Calculations with LDA, performed with GPAW, are used to establish at which pressure the density of Be4Te3Se (P-4m2) comes to 5.400 g/cm³ within 0.020 g/cm³. The settings open to calculation are restricted to 0, 2, 4 and 6 GPa.

A value of 5.132 g/cm³ results from the first run, at 0 GPa. Because the current result is too low and pressure raises the density, the search proceeds to 2 GPa. The value found there is 5.276 g/cm³. From a straight line through the two most recent results, the target is expected at about 3.7 GPa. At 4 GPa, the closest setting available, 5.410 g/cm³ is obtained. This is within the tolerance, and the search ends.

The runs described above are listed in the table below in the order in which they were carried out.

```
pressure (GPa)	density (g/cm³)
0	5.132
2	5.276
4	5.410
```